Among 14 crystals of space group C2/m, one is sought whose formation energy lies within 0.10 eV/atom of −1.46 eV/atom. Each candidate is calculated in turn with PBEsol in VASP. Values of mean nearest-neighbour distance from earlier calculations are given for all candidates in the table below.

```
candidate,mean nearest-neighbour distance (Å)
LiInSe,2.54
CdPb5Se6,2.93
Cs3P2BrCl8,2.61
Zn3Te2Se,2.67
Mn3Cd3O8,1.99
NbCuSe3,2.36
AlFe2BiO6,1.83
Ni3Sn2Sb2,2.57
Ca3PbO4,2.38
ZrTiZn2O6,1.94
Al3In5P8,2.57
In2Ag2Au3Sn3,2.79
Zn6SeS5,2.48
CoNi3,2.44
```

For crystals of space group C2/m, previous results show that the formation energy is mostly higher where the mean nearest-neighbour distance is larger. The next candidate is chosen with this in mind.

The search starts with CoNi3, which gives 0.00 eV/atom. Above target. Next: ZrTiZn2O6, smaller mean nearest-neighbour distance (1.94 Å). Result: −2.52 eV/atom. The result falls short of the target. The next candidate therefore has a larger mean nearest-neighbour distance: NbCuSe3 (2.36 Å), which gives −0.37 eV/atom. Since the value lies above the target, Mn3Cd3O8 is chosen for its smaller mean nearest-neighbour distance of 1.99 Å. Its result is −1.45 eV/atom. This is the crystal that was sought, and the search ends.